We want the share of Sb replaced by As at which the shear modulus of GaSb (zinc blende) comes to 30.46 GPa, give or take 0.60 GPa, and we are finding it with PBEsol in VASP 6.6.1. We can carry out the calculations at 0, 25, 50, 75 and 100 %, and at no other settings.

We started at 50 % and got 35.38 GPa. Too high so far. To see which way the value moves, we ran a second point at 75 % and got 38.91 GPa. A linear estimate from the last two runs points to about 15 %. The nearest available setting is 25 %, and it gives 32.77 GPa. Drawing a straight line through the last two results puts the target near 6 %. We ran the closest available setting, 0 %, and got 30.54 GPa. We are now within the tolerance of the target, so no further runs are needed. In total the search took four runs.